# Locating the pressure at which Sr2MgNb2PbO9 (P-3m1) reaches a target band gap

Calculations with vdW-DF-cx in SIESTA determine at which pressure the band gap of Sr2MgNb2PbO9 (P-3m1) comes to 2.940 eV within 0.008 eV. All calculations use structures that we first relax with PBE. The available settings are limited to 0, 5, 10, 15 and 20 GPa.

Our starting point is 0 GPa, with a result of 2.810 eV. The result at the extreme setting lies below the target, which leaves settings on a single side. Of these, 10 GPa is the next to run, and it returns 2.906 eV. A linear estimate from the last two runs places the target near 13.5 GPa. We run the closest available setting, 15 GPa, and obtain 2.936 eV. This value is within the tolerance, which ends the search.